For GaCuSe2 (chalcopyrite), the uniaxial strain along z is to be found at which the volume per atom comes to 21.00 Å³, with a tolerance of 0.03 Å³. The runs are done with PBEsol in the unnamed plane-wave code. No settings other than -3, -2.25, -1.5, -0.75 and 0 % are accessible for the runs.

The search is started at 0 %, where 21.47 Å³ results. Because stretching a crystal usually gives it more volume, a value that is too high indicates on which side the next setting should lie. The setting -0.75 % was taken and yielded 21.31 Å³. From a straight line through the last two results, the target is expected near -2.20 %. The run is made at -2.25 % and gives 20.99 Å³. Since the tolerance is satisfied, the search stops at this point, after three runs.